Question: which of 12 crystals of space group Cm that contain oxygen has a transverse speed of sound of 2.59 km/s, within 0.04 km/s? The transverse speed of sound is calculated for one candidate at a time with SevenNet-l3i5 in SevenNet. Volume per atom of each candidate, from earlier calculations:

| candidate | volume per atom (Å³) |
|---|---|
| Zn4CdCuO6 | 13.0 |
| Sc2ZrSiO7 | 13.5 |
| MgCd2Cu2HgO6 | 14.5 |
| Zn6Al3GaO12 | 11.1 |
| Zn2GaIn3O8 | 12.8 |
| LuGa2InO6 | 12.5 |
| Mg2Zn3CdO6 | 13.1 |
| W3Ge2SnO15 | 12.3 |
| AlIn3O6 | 12.8 |
| SnSiO3 | 13.7 |
| Mg2TiSiO6 | 11.3 |
| HfIn2SiO7 | 14.0 |

The choice of candidate relies on earlier results for crystals of space group Cm that contain oxygen, in which a larger volume per atom mostly came with a lower transverse speed of sound.

For Zn6Al3GaO12, calculated first, the result is 3.13 km/s. Since the value is above the target, W3Ge2SnO15 follows, with its larger volume per atom of 12.3 Å³. It gives 3.11 km/s. The result is too high. The next candidate is Mg2Zn3CdO6, with a larger volume per atom of 13.1 Å³. It gives 2.75 km/s. A linear estimate through the last two points gives a volume per atom of about 13.5 Å³. Candidate Sc2ZrSiO7 (13.5 Å³) is nearest and gives 3.19 km/s. The value for Sc2ZrSiO7 went the wrong way. The volume per atom is evidently not the only factor. A larger volume per atom should lower the result. Candidate MgCd2Cu2HgO6 (14.5 Å³) gives 1.65 km/s. Linear estimate from the last two results: volume per atom about 13.9 Å³. Closest remaining candidate HfIn2SiO7 (14.0 Å³) gives 2.60 km/s. The target was 2.59 km/s, and this crystal meets it. Search stopped after six runs.